## Matching a given band gap among crystals of space group Cmc2_1

The band gap of 15 crystals of space group Cmc2_1 is calculated one candidate at a time, with PBE in GPAW, until one comes within 0.100 eV of 0.467 eV. Before these calculations, the structures had been relaxed with PBEsol.

Known values of the mean atomic mass for all candidates are given in the table.

| candidate | mean atomic mass (u) |
|---|---|
| RbYCdAs2 | 87 |
| In3SbAs2 | 103 |
| Ge2As2O | 62 |
| Cs2VAgO4 | 61 |
| GaIn2N3 | 57 |
| Li2FeO3 | 20 |
| TaNb2N5 | 55 |
| K2S3 | 35 |
| Cd3TeSe2 | 104 |
| NaGe2N3 | 35 |
| Ge2N2O | 38 |
| Ga2InSb3 | 103 |
| InB2N3 | 30 |
| AlGaInN3 | 42 |
| GePb3C2 | 120 |

The choice was guided by a trend found in earlier results for crystals of space group Cmc2_1: where the mean atomic mass is higher, the band gap is mostly smaller.

For the first candidate, TaNb2N5, the band gap comes out as 0.901 eV. This result is too high, so a crystal with a higher mean atomic mass is taken next: Ge2As2O, with 62 u. It gives 0.526 eV. As the result lies within the tolerance, the search ended with this crystal.